## PbAs2O6 (P-31m): finding the share of As replaced by Sb that gives the wanted lattice parameter c

For PbAs2O6 (P-31m), which share of As replaced by Sb gives a lattice parameter c of 5.4771 Å? A result within 0.0060 Å counts. We find out with PBEsol in GPAW. The calculations can be done at 0, 25, 50, 75 and 100 %. No other settings are available.

We start at 75 %. The result is 5.3892 Å.

This is below the target. One point alone shows no direction, so we add a run at 50 %. It gives 5.4036 Å.

We moved in the right direction but fell short. So we go on to 25 %. It gives 5.4445 Å.

Using a straight line through the last two runs, we expect the target near 5 %. The closest setting is 0 %, and it gives 5.4738 Å.

The search ends here, after four runs, since this result meets the target within the tolerance.